Dependence of the volume per atom of CoPdO2 (R-3m) on biaxial strain in the (0001) plane

Aim: to find the biaxial strain in the (0001) plane at which the volume per atom of CoPdO2 (R-3m) reaches 9.946 Å³, within 0.020 Å³. Method: LDA calculations in SIESTA. Calculations can be carried out at the following settings only: -1, 0, +1 and +2 %.

An initial run at 0 % returns 9.800 Å³.

At this stage the result is too low, and stretching a crystal usually gives it more volume. Setting +1 % is therefore run next. It gives 9.941 Å³.

The result agrees with the target of 9.946 Å³ to within the tolerance, so the search is complete after two runs.